**Control of the pressure to set the volume per atom of Si5Sn (Imm2)**

Objective: the pressure at which Si5Sn (Imm2) has a volume per atom of 22.103 Å³, to within 0.020 Å³. Method: PBEsol as implemented in GPAW 26.7.0. Calculations are available only at the following settings: 0, 0.5, 1 and 1.5 GPa.

At 0.5 GPa, the initial calculation yields 21.970 Å³. It is known that pressure lowers the volume per atom. As the value so far is too low, the search moves to 0 GPa, which gives 22.103 Å³. The target of 22.103 Å³ is thus reached within tolerance after two runs.